## Determination of the pressure at which B2SbAs (R3m) attains a specified band gap

For B2SbAs (R3m), the pressure is to be found at which the band gap equals 0.627 eV within 0.004 eV. Runs are made with PBE in PySCF 2.15.1. Prior to these calculations, all structures were relaxed using PBEsol. No settings other than 0, 2, 4 and 8 GPa are available for runs.

Starting at 0 GPa, the calculation yields 0.714 eV. The first run was made at an extreme of the available settings, and the value obtained was too high. Only the settings on one side therefore remain, and 2 GPa is taken next. It gives 0.691 eV. From a straight line through the two latest points, the target is expected at about 7.6 GPa. A run at 8 GPa, the nearest possible setting, gives 0.625 eV. With this result inside the tolerance, the search is complete after three runs.

The following table lists every run mentioned in the preceding text, in the sequence in which the runs were made.

| pressure (GPa) | band gap (eV) |
|---|---|
| 0 | 0.714 |
| 2 | 0.691 |
| 8 | 0.625 |